# Matching a wanted elastic constant C12 within crystals that contain calcium

This section describes a search over 11 crystals that contain calcium. The target is an elastic constant C12 of 29 GPa, with a tolerance of 2 GPa, and each elastic constant C12 is computed with PBE in VASP, one candidate at a time.

From earlier calculations, the mean nearest-neighbour distance of each candidate is already known. The values are listed below.

| candidate | structure | mean nearest-neighbour distance (Å) |
|---|---|---|
| K5Ca2P3 | I4/mmm | 3.24 |
| CaCd2As2 | P-3m1 | 2.81 |
| Ca2ZrTiO6 | P4mm | 2.00 |
| CaMgTeSe | R3m | 2.91 |
| CaPd | CsCl type | 3.07 |
| Ba3CaBr8 | Pm-3m | 3.23 |
| CaAs2O6 | P-31m | 1.93 |
| CaSn3Se4 | Pm-3m | 3.02 |
| Ca3PF3 | Pm-3m | 2.65 |
| Ca6SnPbO2 | Fm-3m | 2.63 |
| Rb2CaZnBr6 | Fm-3m | 2.92 |

In crystals that contain calcium, as earlier results show, the elastic constant C12 mostly decreases as the mean nearest-neighbour distance becomes larger. This served as our guide in the search. For Rb2CaZnBr6, the first candidate, the calculated elastic constant C12 is 16 GPa. The last result falls short, so we go to Ca3PF3, where the mean nearest-neighbour distance is smaller (2.65 Å). The calculation gives 18 GPa. Too low, so we move to a smaller mean nearest-neighbour distance. The candidate Ca6SnPbO2 has 2.63 Å and gives 29 GPa. That matches the target of 29 GPa, and the search stops after three runs.